This section determines the biaxial strain in the (001) plane required for MgZn4CdO6 (P2/m) to reach a band gap of 1.370 eV within 0.009 eV. All runs were performed in GPAW at the r2SCAN level. Only the settings -1.6, -0.8, 0, +0.8 and +1.6 % can be used for the runs.

An initial calculation at 0 % resulted in 1.283 eV. Being below the target, this value calls for a second run to show which way to go. At +0.8 %, 1.241 eV was obtained. A linear estimate from the last two results places the target near -1.66 %. The closest available setting is -1.6 %, which gave 1.369 eV. With this result inside the tolerance, the search was concluded after three runs.